## Which biaxial strain in the (010) plane gives Hf2Ti3C2N3 (Cm) the wanted volume per atom

The target is a volume per atom of 10.191 Å³ for Hf2Ti3C2N3 (Cm), with a tolerance of 0.030 Å³. The setting varied is biaxial strain in the (010) plane. Each run is a SevenNet-0 calculation in SevenNet. Only -4.5, -3, -1.5 and 0 % can be used as settings.

Starting at 0 % gives a value of 10.771 Å³. A value that is too high calls for a change of setting. It is known that stretching a crystal usually gives it more volume. This points to −1.5 %. With −1.5 %, the value is 10.584 Å³.

A straight line through the last two runs reaches the target at about −4.7 %. The nearest available setting is −4.5 %. It gives 10.195 Å³. The search ends here, after three runs. The result is within the tolerance.